Selecting a crystal with a target minimum optical phonon frequency from crystals of space group R3m

To identify a crystal with a minimum optical phonon frequency of 66 cm⁻¹ (tolerance 2 cm⁻¹) among 9 crystals of space group R3m, CHGNet 0.3.0 calculations were run in the chgnet package for one candidate at a time.

The table below gives the mean nearest-neighbour distance for each candidate, as obtained in previous calculations.

\begin{tabular}{lr}
\hline
candidate & mean nearest-neighbour distance (Å) \\
\hline
ZnAlGaO4 & 1.946 \\
ScZnGaO4 & 1.991 \\
MgGaInO4 & 2.015 \\
ScGaN2 & 2.003 \\
AlBAsN & 1.807 \\
NiBiO3 & 2.004 \\
AlInP2 & 2.426 \\
MgCd2CoO4 & 2.046 \\
InAlSb2 & 2.761 \\
\hline
\end{tabular}

For crystals of space group R3m, previous results indicated that a larger mean nearest-neighbour distance was mostly accompanied by a lower minimum optical phonon frequency. This trend was used to choose the next candidate.

A first calculation for InAlSb2 yielded a minimum optical phonon frequency of 29 cm⁻¹. Since the value fell short of the target, the next candidate had a smaller mean nearest-neighbour distance. This was AlInP2 (2.426 Å), which gave 67 cm⁻¹. This crystal met the requirement, and the search ended after two runs.